Finding the pressure that gives NiAg2Sn (Heusler) a chosen volume per atom

We want to find the pressure at which NiAg2Sn (Heusler) has a volume per atom of 15.24 Å³, with a tolerance of 0.06 Å³. To do this, we run LDA calculations in CP2K 2026.2 at several settings. Runs were not possible at arbitrary settings. We could use 0, 3, 6 and 12 GPa and no others.

The first run, at 0 GPa, gives 15.90 Å³.

The result so far is too high. Since pressure lowers the volume per atom, the next setting should lie on the side that corrects this, so we ran 3 GPa, which gave 15.56 Å³.

A linear estimate from the last two runs puts the target at roughly 5.8 GPa. The nearest setting available is 6 GPa, and the run there yields 15.26 Å³.

The value is within the tolerance, which completes the search after three runs.